# The density of HfMoCN (P3m1) as a function of biaxial strain in the (0001) plane, and where it meets the target

At what biaxial strain in the (0001) plane does the density of HfMoCN (P3m1) come to 11.887 g/cm³, within 0.040 g/cm³? Calculations with PBEsol in Quantum ESPRESSO will settle this. It is worth stating the constraint explicitly: the only settings available for runs are -1.5, 0, +1.5 and +3 %.

At 0 %, the starting point, the result is 11.636 g/cm³. The value so far is too low. Since stretching a crystal usually lowers its density, the next setting should lie on the side this indicates, and so we take -1.5 %, which gives 11.899 g/cm³. With this the target of 11.887 g/cm³ is reached within the tolerance, and the search ends after two runs. An interpolation between the runs places exactly 11.887 g/cm³ at roughly -1.43 %.